Using PW91 in VASP, the biaxial strain in its plane is varied until the maximum zone-centre phonon frequency without LO shift of HfSeS (single layer) lies within 1 cm⁻¹ of 286 cm⁻¹. Only the settings 0, +0.8, +1.6 and +2.4 % were available for the runs.

With the setting at +1.6 %, the first result is 291 cm⁻¹. The result lies above the target. To find out which way to move, the next run is made at +2.4 %, which gives 286 cm⁻¹. This is within the tolerance, and the search ends after two runs.